The band gap of ScInSi2O7 (C2) as we varied the strain along [010] under uniaxial stress

We used Quantum ESPRESSO 7.5 with revPBE to work out which strain along [010] under uniaxial stress gave ScInSi2O7 (C2) a band gap of 3.570 eV, allowing 0.007 eV either way. Before any of this, the crystal structures had been relaxed with PBE. Only the settings 0, +1, +2 and +3 % are admissible for the calculations.

Our first try was at 0 %, which came out at 3.617 eV. That first run, at the outermost setting, gave a value that was too high. Nothing lay past it, so we went the other way to +1 %, and the result was 3.572 eV. So we had hit the target within the tolerance and stopped.